This section searches 16 crystals of space group Pmm2 for an effective electron mass of 0.55 mₑ within 0.03 mₑ, calculating one candidate at a time with PBE in VASP 6.6.1. The following table lists the candidates together with their band gap, taken from earlier calculations.

| candidate | band gap (eV) |
|---|---|
| BaSrTiPbO6 | 1.18 |
| Sc2GaInN4 | 1.57 |
| Sc2AlGaIn2N6 | 1.43 |
| ZnCd3Se4 | 0.57 |
| NaLiTa2O6 | 2.22 |
| BaSrTiSnO6 | 2.42 |
| Mg2TiSnO6 | 2.26 |
| BaSrHf2O6 | 3.63 |
| CsYSO | 1.47 |
| GdScO3 | 1.53 |
| ZnCdTeSe | 0.46 |
| Zn3CdTe2SeS | 0.68 |
| Ba3Ti2SnO9 | 1.93 |
| BaZr2PbO6 | 3.32 |
| RbLiTa2O6 | 2.20 |
| BaSn2PbO6 | 0.61 |

Within crystals of space group Pmm2, those with a larger band gap have in earlier results mostly shown a larger effective electron mass. The next candidate is chosen with this in mind. The first candidate is Sc2AlGaIn2N6, whose effective electron mass comes out as 0.17 mₑ. The result falls short of the target. The next candidate is therefore BaSrTiSnO6, whose band gap is larger at 2.42 eV. Its result is 0.55 mₑ. The crystal thus meets the target of 0.55 mₑ, and no further candidate is examined.